## Which share of Se replaced by Te gives Zn2Cd3Se2S3 (Cm) the wanted density

The density of Zn2Cd3Se2S3 (Cm) is to be brought to 5.14 g/cm³ (tolerance 0.01 g/cm³) by varying the share of Se replaced by Te. Each run uses PBEsol in VASP 6.6.1. Only the following settings are open for runs: 0, 25, 50, 75 and 100 %.

Initial setting 50 %. Result: 5.20 g/cm³. Result too high, direction unknown from one point. Run at 25 % gives 5.13 g/cm³. That meets the target 5.14 g/cm³ within tolerance. Search stopped after two runs. By interpolation between the runs, the exact value 5.14 g/cm³ corresponds to about 28.6 %.